Among 8 crystals that contain palladium, one with a net spin moment per atom of 1.261 μB within 0.040 μB is sought. LDA calculations in VASP treat one candidate at a time. The crystal structures were relaxed beforehand with PBEsol. Earlier calculations give the density of states near the Fermi level of each candidate, listed below.

| candidate | DOS within 0.2 eV of the Fermi level (states/eV per atom) |
|---|---|
| MnPd2Pt2Ru3 (Pmmm) | 1.2 |
| Ni5Pd3 (Pm) | 2.0 |
| Fe2CoNi4Pd (Pmmm) | 0.8 |
| MnPd (CsCl type) | 0.7 |
| CoNiPd2 (Pmmm) | 1.2 |
| Fe2PdPt (Pmmm) | 0.7 |
| Co2Pd (I4/mcm) | 1.3 |
| Mn2Ni3Pd3 (P4mm) | 1.1 |

The candidates are crystals that contain palladium. Earlier results for crystals that contain palladium indicate that a higher density of states near the Fermi level mostly comes with a smaller net spin moment per atom, and this guides which candidate is tried.

A first calculation for Mn2Ni3Pd3 yields 1.100 μB. This is too low, so a crystal with a lower density of states near the Fermi level is next: Fe2CoNi4Pd, with 0.8 states/eV per atom. It gives 1.259 μB. The value lies within the tolerance, so this crystal is the answer to the search.